Which of 12 crystals that contain aluminium has an effective hole mass of 5.143 mₑ, within 0.050 mₑ? We calculate the effective hole mass one candidate at a time with rSCAN in VASP 6.6.1. All calculations start from structures relaxed earlier with r2SCAN. Earlier work has given us the band gap for all candidates, shown in the following table.

```
candidate    structure  band gap (eV)
AlGaIn6Se8        Amm2            0.6
Al4GaSb2As3        R3m            0.4
Al3Ga3AsP5        P3m1            1.6
Al3In2N5          Immm            2.6
AlGa2As2P         Imm2            1.7
AlGaIn4As6          Cm            0.4
Al5GaSb2P4          Cm            0.9
AlBiO3           P-3m1            1.9
AlGaIn6Te8        Amm2            0.4
CsAlF4           I-4m2            7.6
TaAlPb2O6        Fm-3m            3.2
Al2GaAg3Se6         C2            0.9
```

In earlier results for crystals that contain aluminium, band gap and effective hole mass mostly rise together: a larger band gap tends to mean a larger effective hole mass.

The first candidate is Al5GaSb2P4, with an effective hole mass of 0.315 mₑ. With the result below the target, the next choice is CsAlF4, which has a larger band gap of 7.6 eV. Its result is 5.123 mₑ. With this result within the tolerance, we have found our crystal after two runs in total.